**A search over the pressure for a wanted mean nearest-neighbour distance of In4Te2SeS (Fmm2)**

Target: a mean nearest-neighbour distance of 2.810 Å for In4Te2SeS (Fmm2), within 0.003 Å, reached by adjusting the pressure. Method: PET-OMAD-S, in UPET. Within this protocol, a run can be made at each of 0, 1, 2 and 4 GPa, and at no setting outside this list.

Starting at 0 GPa, the result is 2.825 Å. Because pressure usually brings the atoms closer together, a result that is too high tells us which side to search next. The protocol takes 2 GPa and obtains 2.796 Å. A straight line through the last two runs reaches the target at about 1.0 GPa. The nearest available setting is 1 GPa, which gives 2.809 Å. The result lies close enough to the target of 2.810 Å, and the search stops after three runs.